The question considered here is at which thickness of a film with (101) faces the mean nearest-neighbour distance of Na2Au (I4/mcm) reaches 2.8895 Å, to within 0.0006 Å. It is answered by calculations with PBEsol in Quantum ESPRESSO. The available settings are restricted to 4.4, 6.6, 8.8 and 11 Å, and no intermediate values can be computed.

At 6.6 Å, the starting point, the result is 2.8828 Å. As the result is too low and its dependence on the setting is not yet known, a second run is carried out at 11 Å. The value obtained is 2.8911 Å. The runs at 6.6 Å and 11 Å enclose the target. At 8.8 Å, lying between these settings, the value is 2.8895 Å. The result is thus close enough to the target, and the search is complete after three runs.